For Ba3P (P6_3/mcm), we search for the pressure at which the lattice parameter a equals 7.2314 Å within 0.1000 Å. All runs use r2SCAN in the unnamed plane-wave code. The set of possible settings consists of 0, 2, 4 and 6 GPa and nothing in between.

We begin with 2 GPa. The result is 7.5392 Å.

We know that pressure usually shortens the lattice parameters. With the current value too high, this points to 4 GPa, which yields 6.8512 Å. The search ends without a match. Settings 2 GPa and 4 GPa lie next to each other and enclose the target 7.2314 Å, yet both miss the tolerance. We report 2 GPa as the closest, at 7.5392 Å, and estimate by linear interpolation that the target corresponds to about 2.9 GPa.